## A target formation energy in crystals that contain zinc

Here's the question. We have 15 crystals that contain zinc. Which one has a formation energy of −2.4972 eV/atom, within 0.0700 eV/atom? We calculate the formation energy with r2SCAN in VASP, one candidate at a time. What we know going in is the mean atomic mass of every candidate:

| candidate | structure | mean atomic mass (u) |
|---|---|---|
| Zn5SnTeSe5 | P3m1 | 81 |
| CaZnHgS3 | P3m1 | 67 |
| ZnHgS2 | P6_3mc | 83 |
| Zn2SeS | Cm | 60 |
| Zn3CdTeSe2S | Pmm2 | 78 |
| Zn2BeHg3Te6 | Cm | 126 |
| ZnCd2Hg3Te6 | P1 | 138 |
| ZnSnN2 | P2_1/c | 53 |
| Mg5ZnTeSe3S2 | Pm | 51 |
| ZnPt3O6 | Cmmm | 75 |
| ZnSnBiP | Pmm2 | 106 |
| Mg5Zn2Se7 | Immm | 58 |
| Mg2ZnO3 | P6_3mc | 27 |
| Sc2ZnS4 | spinel | 41 |
| Zn2PbS3 | P-3m1 | 72 |

For crystals that contain zinc, a higher mean atomic mass mostly goes with a higher formation energy. That is what earlier results show. So it guides our choice.

We start with ZnSnBiP. Its formation energy comes out at −0.0126 eV/atom. That's above the target. We go for a lower mean atomic mass: Mg2ZnO3, with 27 u. Result: −2.5055 eV/atom. So this is the crystal we were looking for.